This section identifies a crystal among 9 crystals of space group I-42m whose formation energy equals -0.938 eV/atom within 0.100 eV/atom. Each candidate is calculated in turn with LDA in the unnamed plane-wave code. We list the volume per atom of all candidates, taken from earlier calculations, in the table below.

| candidate | volume per atom (Å³) |
|---|---|
| GaIn3Te4 | 28.56 |
| Co4PtRuSi6 | 12.84 |
| Cs3TaO8 | 17.33 |
| SrAl2SnO6 | 9.99 |
| LaLuAl2O6 | 10.03 |
| CaEuTi2O6 | 10.96 |
| Cs2RbTaS8 | 26.52 |
| Pd4PtRuSi6 | 15.29 |
| Ni4PtRuSi6 | 13.06 |

We select candidates using earlier results for crystals of space group I-42m, in which a larger volume per atom mostly accompanies a higher formation energy.

We start with GaIn3Te4 and obtain a formation energy of -0.247 eV/atom. A smaller volume per atom should lower the result, so we calculate Cs2RbTaS8, with 26.52 Å³, and find -0.975 eV/atom. This crystal is therefore the one we look for, and the search ends.